For TaNi2 (I4/mmm), the task is to find the pressure at which the volume per atom equals 12.33 Å³ to within 0.02 Å³. The runs below are PBEsol calculations done in VASP. The runs can only be made at the following settings: 0, 3, 6 and 9 GPa.

The search begins with a run at 0 GPa, which gives 12.77 Å³.

To correct a value that is too high, we use the fact that pressure lowers the volume per atom. This leads to 6 GPa, and the run gives 12.47 Å³.

If we draw a straight line through the last two results, it meets the target at roughly 8.8 GPa. We use the closest setting, 9 GPa, and obtain 12.33 Å³.

This is within the tolerance, so the search ends after three runs.